The aim is to find the biaxial strain in the (001) plane at which GeSnO4 (Cmmm) has a density of 6.61 g/cm³ to within 0.01 g/cm³, using PBEsol in VASP. The settings open to us are limited to -0.75, 0, +0.75 and +1.5 %.

The first run, at +0.75 %, gives 6.48 g/cm³.

Because stretching a crystal usually lowers its density, a result that is too low calls for a move towards -0.75 %. That run gives 6.61 g/cm³.

That is within the tolerance of the target, so the search stops here.